The task is to find the pressure at which CoPdRu2Si8 (R3m) has a mean nearest-neighbour distance of 2.377 Å, give or take 0.002 Å. We use PET-OMat-S in UPET and try one setting after another. Only 0, 3, 6 and 9 GPa are available as settings for the runs, and any answer must be chosen from among them.

At 0 GPa, the starting point of the search, the result is 2.392 Å.

With a value that is too high, we can use what physics tells us to pick the next setting. In this case pressure usually brings the atoms closer together, which points toward 3 GPa, and that setting gives 2.378 Å. That result is close enough to the target, 2.377 Å, and the search ends after two runs.